Among 9 crystals that contain titanium, a crystal with a minimum direct gap of 1.370 eV, within 0.080 eV, is sought. Candidates are calculated one after the other with PBE+D3(BJ) in VASP.

The mean nearest-neighbour distance of each candidate, as known from earlier calculations, is listed in the following table.

```
candidate,mean nearest-neighbour distance (Å)
ZrTiS6 (Pm),2.29
TiBeBi2O6 (P4mm),1.89
TiPbN2 (P3m1),2.01
TiF4 (I4/mmm),1.86
TiSn3Se6S2 (P3m1),2.64
TiSnN2Cl2 (Pmm2),2.20
Ti2BrN2Cl (R3m),2.23
ZrTiS4 (P3m1),2.49
TiSn4S10 (C2/m),2.53
```

Earlier results for crystals that contain titanium show that those with a larger mean nearest-neighbour distance mostly have a smaller minimum direct gap. This trend is used to guide the choice of candidates. A first calculation was made for TiSn3Se6S2, giving 0.389 eV. To bring the result up, a candidate with a smaller mean nearest-neighbour distance is needed. The next calculation is for Ti2BrN2Cl, with a mean nearest-neighbour distance of 2.23 Å, and gives 1.228 eV. A linear estimate from the last two results places the target near a mean nearest-neighbour distance of 2.16 Å. The closest remaining candidate is TiSnN2Cl2, at 2.20 Å, for which 1.408 eV was obtained. The target of 1.370 eV is met by this crystal, so the search is ended here.